# Looking among crystals of 5 elements for a set formation energy

One at a time, 12 crystals of 5 elements are calculated with PBE in the unnamed plane-wave code until one has a formation energy of −2.977 eV/atom, within 0.080 eV/atom. The volume per atom of every candidate is already known from earlier calculations. The values are these.

```
candidate      structure  volume per atom (Å³)
Ca4TaNbAl2O12     I4/mmm                 11.83
YScAl3GaN6            C2                 10.29
SrHfSnPbO6          Pmmm                 14.14
ZnBe3Te2SeS           Cm                 20.68
CsInWMoO8           P3m1                 21.57
Al2Ga2AsPN2           P2                 16.03
Zr2CoNi2RuSi4       C222                 14.20
AlGa2InSb2As2         Cm                 28.28
Cs2SnI3Br2Cl        Fmm2                 43.94
Al3In3Sb2AsP3       Aem2                 26.63
Zn4Cd2Te2SeS3         Cm                 25.62
MgCdSn2PbS5         I4mm                 23.54
```

Earlier results suggest a rule for crystals of 5 elements. Those with a larger volume per atom mostly show a higher formation energy, and the next candidate is picked accordingly.

1. Starting with CsInWMoO8, the result is −2.060 eV/atom.
2. Too high. The next candidate should have a smaller volume per atom, so Ca4TaNbAl2O12 (11.83 Å³) is tried. It gives −2.941 eV/atom.

This is the crystal in question, and the search ends.